A target effective hole mass among crystals of space group R3m

Using VASP at the r2SCAN level, we looked for a crystal among 14 crystals of space group R3m whose effective hole mass is 0.803 mₑ, within 0.030 mₑ, one calculation at a time. The table gives the band gap of each candidate, taken from earlier calculations.

```
candidate   band gap (eV)
Al5B2P7             1.434
ZnCd4Te4Se          0.874
CdPbTeS             0.536
Zn3Be2Se4S          2.639
Ga7As3P4            1.358
LiAlSe2             1.340
Y3AlInN5            1.431
Al5B2As7            0.666
Al2GaInSb4          0.365
Al7Sb2P5            0.418
Al4Cd2S7O           1.383
Al3B2P5             1.218
Al5B2N7             3.587
SiGe9               0.538
```

The choice is guided by earlier results for crystals of space group R3m: in these, a larger band gap usually comes with a larger effective hole mass.

First up is LiAlSe2: its effective hole mass comes out at 0.736 mₑ. The result is below the target, so we moved to Al5B2P7, whose band gap is larger at 1.434 eV. It gives 0.357 mₑ. The result for Al5B2P7 moved away from the target, against the rule of thumb, so the band gap is not all that counts. The search continues. Since the value falls short, we chose Zn3Be2Se4S, with a larger band gap of 2.639 eV, and obtained 0.389 mₑ. Below the target, hence a larger band gap: Al5B2N7, with 3.587 eV, gives 0.780 mₑ. That identifies the crystal sought, and no further candidates are needed.